# Tuning the density of MgGeN2 (Pna2_1) through the biaxial strain in the (001) plane

The aim of this part of the work was to locate the biaxial strain in the (001) plane for which the density of MgGeN2 (Pna2_1) equals 4.291 g/cm³ within a tolerance of 0.009 g/cm³. The calculations were carried out with PET-OMat-S in UPET 0.3.1. Since runs are possible only at 0, +1, +2 and +3 %, the answer is restricted to these values.

Starting at +1 %, we obtain 4.232 g/cm³. It is known that stretching a crystal usually lowers its density. As the current result was too low, this pointed to 0 % as the next setting, and the run there gave 4.291 g/cm³. This is close enough to the target of 4.291 g/cm³ to fall within the tolerance, which ended the search.